## Which biaxial strain in the (0001) plane gives the target density in TiAl (WC type)

The question is what biaxial strain in the (0001) plane brings the density of TiAl (WC type) to 3.671 g/cm³, give or take 0.007 g/cm³. It is settled by PBE calculations in CP2K. Runs are possible only at 0, +1, +2 and +3 %.

A first run is made at +3 %. It gives 3.573 g/cm³. The value so far is too low. Since stretching a crystal usually lowers its density, the next setting is +2 %, on the side this points to. It gives 3.619 g/cm³. The last two runs, joined by a straight line, point to about +0.9 %. The run is made at +1 %, the nearest setting, and gives 3.667 g/cm³. This lies close enough to the target of 3.671 g/cm³, and the search stops after three runs.